# Selecting by minimum direct gap among crystals of three elements

My question here is which of 12 crystals of three elements reaches a minimum direct gap of 1.48 eV, with a tolerance of 0.30 eV. I answered it by calculating candidates one after another with HSE06@PBE in GPAW. I did not relax the structures with the method used for the properties but beforehand, with PBEsol. I list here the mean atomic mass of the candidates, a quantity already available for all of them.

| candidate | mean atomic mass (u) |
|---|---|
| In2AsP (R3m) | 83.9 |
| AlBiO4 (I-4) | 50.0 |
| ZnSiO3 (R-3) | 28.3 |
| LiNbF6 (R-3) | 26.7 |
| GeSO3 (P2_1/m) | 30.5 |
| LiInO2 (R-3m) | 38.4 |
| RbZnF3 (cubic perovskite) | 41.6 |
| Zn3BeS4 (P3m1) | 41.7 |
| Al7InN8 (P3m1) | 26.0 |
| K2NaAs (P6_3/mmc) | 44.0 |
| TlBiS2 (R-3m) | 119.4 |
| Al4As3P (Amm2) | 45.5 |

In earlier results for crystals of three elements, the mean atomic mass and the minimum direct gap have mostly moved in opposite directions, a higher mean atomic mass going with a smaller minimum direct gap. I follow this trend in picking the next candidate. The first candidate is K2NaAs, with a minimum direct gap of 0.82 eV. As the value is too low, I went on to LiInO2, whose mean atomic mass of 38.4 u is lower. The calculation gives 4.00 eV. As the value is too high, I went on to Zn3BeS4, whose mean atomic mass of 41.7 u is higher. The calculation gives 3.91 eV. In all, I made three runs in this search. On the evidence of those runs and of the rule by which candidates were chosen, the crystal I was seeking should have a mean atomic mass between 41.7 u and 44.0 u, but no candidate left untried lies in that interval. The closest value among my results was 0.82 eV, obtained for K2NaAs.